Among 11 lead vacancies, the search looks for a defect formation energy of 4.60 eV, within 0.10 eV. Each candidate is calculated in turn with PBEsol in VASP.

The outward shift of the neighbours of each candidate, known from earlier calculations:

<table>
<tr><th>candidate</th><th>crystal structure</th><th>defect</th><th>mean outward shift of neighbours (Å)</th></tr>
<tr><td>MgPb3S4</td><td>R-3m</td><td>Pb vacancy (site 1 of 2), cell of 31 atoms</td><td>0.07</td></tr>
<tr><td>TiNbPb2O6</td><td>P4/mmm</td><td>Pb vacancy, cell of 29 atoms</td><td>0.05</td></tr>
<tr><td>HfTiPb2O6</td><td>Amm2</td><td>Pb vacancy, cell of 29 atoms</td><td>0.28</td></tr>
<tr><td>Zr3Hf2Pb</td><td>P-6m2</td><td>Pb vacancy, cell of 23 atoms</td><td>-0.01</td></tr>
<tr><td>SnPb2Se3</td><td>P-3m1</td><td>Pb vacancy, cell of 23 atoms</td><td>0.12</td></tr>
<tr><td>Na2CdPb</td><td>F-43m</td><td>Pb vacancy, cell of 31 atoms</td><td>-0.23</td></tr>
<tr><td>Sn2Pb3Se2S3</td><td>R3m</td><td>Pb vacancy (site 2 of 3), cell of 29 atoms</td><td>0.15</td></tr>
<tr><td>PbHBrO</td><td>Pnma</td><td>Pb vacancy, cell of 31 atoms</td><td>0.27</td></tr>
<tr><td>CdPbSe2</td><td>R-3m</td><td>Pb vacancy, cell of 27 atoms</td><td>0.07</td></tr>
<tr><td>Mg4PbAs2P2</td><td>P4/mmm</td><td>Pb vacancy, cell of 35 atoms</td><td>0.13</td></tr>
<tr><td>Pd3Pb2S2</td><td>R-3m</td><td>Pb vacancy (8-fold site), cell of 27 atoms</td><td>0.00</td></tr>
</table>

Earlier results show a pattern for lead vacancies. Those with a larger outward shift of the neighbours mostly also have a higher defect formation energy, which guides the next pick.

1. The Pb vacancy in MgPb3S4 is run first and yields 2.25 eV.
2. Below the target. A larger outward shift of the neighbours is tried with the Pb vacancy in HfTiPb2O6 (0.28 Å), which gives 4.53 eV.

This is the crystal the search was for, and no further candidate is checked.